**Finding the share of As replaced by P that gives AlAs (zinc blende) the wanted longitudinal speed of sound**

The task is to find the share of As replaced by P that brings the longitudinal speed of sound of AlAs (zinc blende) to 7.93 km/s, within 0.10 km/s, using PBE in GPAW. Here the choice is fixed in advance: a run is possible at 0, 25, 50, 75 and 100 % and at no other setting.

At 50 %, the first calculation comes out at 6.65 km/s. Too low, then. With a single point there's no telling which direction helps, so we try 25 % and get 6.18 km/s.

We stepped away from the target there. On the other side, at 75 %, the result is 7.23 km/s. Right direction, but not far enough yet. Next is 100 %, further along, with 7.95 km/s. That is within the tolerance, so we stop.